At which pressure does the lattice parameter a of Al2NiRh (P4/mmm) come to 2.9392 Å, within 0.0010 Å? The question is addressed by calculations with MACE-MPA-0, carried out in MACE 0.3.16. Because the runs were restricted to 0, 1.5, 3, 4.5 and 6 GPa, intermediate settings are not considered here.

The search begins at 0 GPa, where the result is 2.9623 Å. It is known that pressure usually shortens the lattice parameters. With the current value too high, the search therefore continues at 1.5 GPa, where the result is 2.9543 Å. From a straight line through the latest two points, the target is expected at about 4.3 GPa. The next run therefore uses 4.5 GPa, the closest available setting, and yields 2.9394 Å. The result is close enough to the target value of 2.9392 Å, so the search ends after three runs.